### A target minimum direct gap among crystals that contain zirconium

Among 14 crystals that contain zirconium, which has a minimum direct gap of 2.010 eV? We accept a deviation of 0.100 eV. The minimum direct gap comes from PBE calculations in the unnamed plane-wave code, one candidate at a time. We already know the formation energies from earlier calculations. They are:

<table>
<tr><th>candidate</th><th>structure</th><th>formation energy (eV/atom)</th></tr>
<tr><td>ZrSn3O8</td><td>P2</td><td>-2.03</td></tr>
<tr><td>ZrTiN2O</td><td>Cc</td><td>-1.95</td></tr>
<tr><td>Zr4SeS7</td><td>R3m</td><td>-1.53</td></tr>
<tr><td>BaSrZrPbO6</td><td>Pmm2</td><td>-2.44</td></tr>
<tr><td>LaZr2CuO6</td><td>P4/mmm</td><td>-2.73</td></tr>
<tr><td>SrZrAg2Te4</td><td>Cmm2</td><td>-0.73</td></tr>
<tr><td>ZrTiO4</td><td>Cmmm</td><td>-3.16</td></tr>
<tr><td>ZrTi3O8</td><td>Cmmm</td><td>-3.09</td></tr>
<tr><td>Sr2ZrTiO6</td><td>Pmm2</td><td>-3.18</td></tr>
<tr><td>Zr2HfTiO8</td><td>Pmm2</td><td>-3.24</td></tr>
<tr><td>Zr3Sn3N8</td><td>P-6</td><td>-0.51</td></tr>
<tr><td>ZrGeO4</td><td>Cmmm</td><td>-2.41</td></tr>
<tr><td>Zr3HfO8</td><td>I-42m</td><td>-3.39</td></tr>
<tr><td>MgZr4ZnO10</td><td>Amm2</td><td>-3.04</td></tr>
</table>

Among crystals that contain zirconium, those with a higher formation energy mostly have a smaller minimum direct gap, according to earlier results. The search follows this.

The first calculation, for Zr4SeS7, gives a minimum direct gap of 0.386 eV.

This lies below the target. We move to a lower formation energy and pick LaZr2CuO6 (-2.73 eV/atom). It gives 1.159 eV.

The result falls short of the target, so a lower formation energy is needed. Zr2HfTiO8 has -3.24 eV/atom and gives 2.301 eV.

A straight line through the last two results puts the target at a formation energy of about -3.11 eV/atom. The closest remaining candidate is ZrTi3O8, at -3.09 eV/atom. It gives 2.071 eV.

That matches the target of 2.010 eV. The search ends here.